Looking for a crystal with a chosen work function among films with (110) faces

In this part I wanted to find out which of 12 films with (110) faces has a work function of 4.57 eV, within 0.04 eV. I calculated the work function for one candidate at a time with PBEsol in GPAW. For each candidate, the mean nearest-neighbour distance is known from earlier calculations, as shown in the following table.

```
candidate         crystal structure                     film  mean nearest-neighbour distance (Å)
ZrRu(110)                         –  11 Å, Ru at the surface                                 2.73
RuP2(110)                      Pnnm                    7.7 Å                                 2.32
CaCd3Ag2Au6(110)                  –   7 Å, Ag at the surface                                 2.83
Li2AgGe(110)                Heusler                    8.7 Å                                 2.70
LiAl(110)                     Fd-3m                    6.7 Å                                 2.71
Ti2AlGa(110)                   Pmmm                    6.9 Å                                 2.74
LiGa2Ir(110)                Heusler                    6.4 Å                                 2.57
MgAu(110)                         –   9 Å, Au at the surface                                 2.78
MnCdCoSi(110)                  P4mm                    5.8 Å                                 2.42
CoNiW2(110)                    Pmmm                    4.3 Å                                 2.47
Ag(110)                         fcc                    8.6 Å                                 2.81
LiPb(110)                 CsCl type                    7.4 Å                                 3.04
```

Since earlier results for films with (110) faces show that a larger mean nearest-neighbour distance mostly means a smaller work function, I used the mean nearest-neighbour distance to decide where to look next.

1. I started with Li2AgGe(110), which gave 3.44 eV.
2. To bring the result up, I went to RuP2(110), which has a smaller mean nearest-neighbour distance (2.32 Å). Its result was 4.87 eV.
3. I drew a straight line through my last two results, which reaches the target at a mean nearest-neighbour distance of roughly 2.40 Å. I therefore chose MnCdCoSi(110), whose mean nearest-neighbour distance is 2.42 Å, and got 4.55 eV.

That meets the target of 4.57 eV within the tolerance, so this is the crystal I wanted, found after three runs.